Searching over strain along [111] under uniaxial stress for a target volume per atom in LiZnN (half-Heusler)

For LiZnN (half-Heusler), we look for the strain along [111] under uniaxial stress that gives a volume per atom of 9.538 Å³ (within 0.005 Å³). Calculations with PBEsol in VASP 6.6.1 will tell us. Keep in mind that we cannot pick any setting we like. Runs exist for -1, -0.5, 0, +0.5 and +1 % and nothing else.

The first run is at +0.5 %. It gives 9.586 Å³.

We are too high at the moment. Recall that stretching a crystal usually gives it more volume. This points us to 0 %, which gives 9.562 Å³.

A linear estimate from the last two runs puts the target near −0.50 %. We take the closest setting we have, −0.5 %. The result is 9.538 Å³.

This is close enough to the target of 9.538 Å³. We stop here.